For GePb4C3 (Amm2), the biaxial strain in the (010) plane is sought that brings the density to 8.67 g/cm³, within 0.01 g/cm³, using rev-vdW-DF2 calculations in CP2K. Calculations are available only at -3, -2, -1 and 0 %.

At 0 %, the first run yields 8.46 g/cm³. It is known that stretching a crystal usually lowers its density. The value so far is too low, so the search continues with −1 %, which yields 8.56 g/cm³.

Drawing a straight line through the last two points puts the target near −2.1 %. At −2 %, the nearest available setting, the value is 8.67 g/cm³. The result lies close enough to 8.67 g/cm³, within the tolerance, and the search is complete.